We ask at which strain along [0001] under uniaxial stress the density of Ge6SnC (P3m1) reaches 5.50 g/cm³ within 0.01 g/cm³, and answer this with PET-MAD-S 1.6 calculations in UPET 0.3.1. We compute this quantity only at 0, +1, +2 and +3 %.

At 0 %, the calculation yields 5.58 g/cm³.

Because stretching a crystal usually lowers its density and the present value is too high, we choose +1 % as the next setting. It gives 5.54 g/cm³.

A linear estimate from the last two runs puts the target near +2.0 %, so we run at +2 %, the closest available setting, and obtain 5.50 g/cm³.

This run satisfies the tolerance and completes the search.

The table below lists all runs described above in the order in which we performed them.

| strain (%) | density (g/cm³) |
|---|---|
| 0 | 5.58 |
| 1 | 5.54 |
| 2 | 5.50 |